Using PBE+D3(BJ) in Quantum ESPRESSO 7.5, we look for the pressure at which AlBN2 (P-6m2) reaches a lattice parameter a of 2.869 Å, allowing a deviation of 0.001 Å. The calculations can only be run at the following settings: 0, 1.5, 3 and 4.5 GPa.

We start at 1.5 GPa and obtain 2.864 Å.

Our current result is too low. We know from physics that pressure usually shortens the lattice parameters. This points to 0 GPa as the next setting, and the calculation gives 2.869 Å. This is within the tolerance of the target, so the search ends here.